Biaxial strain in the (0001) plane as a control parameter for the mean nearest-neighbour distance of NaPO3 (R-3c)

At which biaxial strain in the (0001) plane does the mean nearest-neighbour distance of NaPO3 (R-3c) reach 1.6623 Å, within 0.0010 Å? This section answers the question with r2SCAN calculations in VASP 6.6.1. Calculations are available only at -3, -1.5, 0, +1.5 and +3 %.

Beginning at 0 %, the calculation returns 1.6563 Å. So far the value is too low. It is known that stretching a crystal usually moves its atoms apart. The next run accordingly used +1.5 % and obtained 1.6625 Å. The result is close enough to 1.6623 Å to lie within the tolerance, so the search stops here.